**Matching a required net spin moment per atom within a set of crystals of space group Fm-3m**

Using r2SCAN in VASP 6.6.1, calculate the net spin moment per atom of 9 crystals of space group Fm-3m one by one until one comes to 0.87 μB within 0.04 μB. The crystal structures used here come from relaxations done with PBEsol.

The candidates and their densities of states near the Fermi level, known from earlier runs:

| candidate | DOS within 0.2 eV of the Fermi level (states/eV per atom) |
|---|---|
| HfRuPb2O6 | 0.3 |
| AlCo3 | 0.7 |
| La2AlFeSe6 | 0.5 |
| HfRuSn2O6 | 0.3 |
| Rb2KVF6 | 0.8 |
| CoNi7 | 1.0 |
| Cs2NaMnF6 | 0.5 |
| Ba2TaRuO6 | 0.3 |
| MnFePt6 | 0.7 |

Within crystals of space group Fm-3m, earlier results suggest that a higher density of states near the Fermi level mostly means a larger net spin moment per atom. Candidates picked with that in mind. The first crystal calculated is La2AlFeSe6, giving 0.42 μB. Going to a higher density of states near the Fermi level because the value is too low: Rb2KVF6, density of states near the Fermi level 0.8 states/eV per atom, result 0.20 μB. Rb2KVF6 breaks the rule of thumb, moving away from the target. So the density of states near the Fermi level does not settle the matter by itself. Carrying on. Result below target. Next candidate CoNi7, whose density of states near the Fermi level of 1.0 states/eV per atom is higher. It gives 0.87 μB. This crystal meets the target of 0.87 μB. Search ended after three runs.